Sought: which of 13 crystals of space group P-43m has a bulk modulus of 85 GPa, within 4 GPa. The bulk modulus is calculated with LDA in SIESTA, one candidate at a time. Values of mean nearest-neighbour distance from earlier calculations are given for each candidate in the table below.

```
candidate    mean nearest-neighbour distance (Å)
Cu4ICl3                                   2.3212
Cu4BrCl3                                  2.2878
Si7Sn                                     2.3894
Si5Sn3                                    2.4585
In4SbP3                                   2.5823
Zr4CoIr3Sb4                               2.6464
In4PN3                                    2.2266
LiZnN                                     2.1057
TaAu3S4                                   2.3963
Cu4Br3Cl                                  2.3183
Zn3CdO4                                   1.9843
Zn3CuS4                                   2.2630
Na7LiS4                                   2.7161
```

Among crystals of space group P-43m, a larger mean nearest-neighbour distance has mostly gone with a lower bulk modulus in earlier results. The choice is guided by this.

1. The first candidate is Si5Sn3, with a bulk modulus of 71 GPa.
2. Below target, so the next candidate has a smaller mean nearest-neighbour distance: Si7Sn at 2.3894 Å, giving 84 GPa.

This crystal is the one sought, and the search ends.